Target: a transverse speed of sound of 4.33 km/s, within 0.10 km/s. Candidates: 16 crystals that contain zinc. I calculate them one by one with PBE, in VASP. The table gives the known mean atomic mass of every candidate.

| candidate | mean atomic mass (u) |
|---|---|
| Y2ZnRh (P4/mmm) | 86.53 |
| Ca2ZnPt (Amm2) | 85.15 |
| Sc2ZnO4 (spinel) | 31.33 |
| ZnIn4HgS8 (F-43m) | 70.12 |
| Mg3ZnSe4 (Cm) | 56.77 |
| Zn3SeS2 (P3m1) | 56.54 |
| Zn3BeS4 (P-43m) | 41.67 |
| ZnCdHgSe3 (P3m1) | 102.55 |
| ZnCdSe2 (P3m1) | 83.93 |
| CdZnS2 (P-4m2) | 60.48 |
| Mg5ZnO6 (Cmmm) | 23.57 |
| Ca3ZnO4 (Pm-3m) | 31.20 |
| YZn2Cu (Heusler) | 70.80 |
| Zn2In2O5 (P6_3/mmc) | 48.93 |
| ZnCd3Te2Se2 (Fmm2) | 101.97 |
| Mg3ZnIn2 (P-62m) | 61.32 |

My choice follows earlier results for crystals that contain zinc, in which the transverse speed of sound is mostly lower where the mean atomic mass is higher.

1. I begin with ZnCdHgSe3 and get a transverse speed of sound of 1.65 km/s.
2. Below target. The next choice is Zn3BeS4, with a lower mean atomic mass of 41.67 u, giving 3.25 km/s.
3. Too low a result was obtained, and the next candidate, Mg5ZnO6, was picked for its lower mean atomic mass of 23.57 u. Its result is 5.17 km/s.
4. The last two results, joined by a straight line, point to a mean atomic mass of about 31.49 u. I pick Sc2ZnO4, at 31.33 u, and get 4.17 km/s.
5. A straight line through the last two results puts the target at a mean atomic mass of about 30.09 u. Of those left, Ca3ZnO4 comes nearest, at 31.20 u. It gives 4.33 km/s.

So this is the one, and I stop here.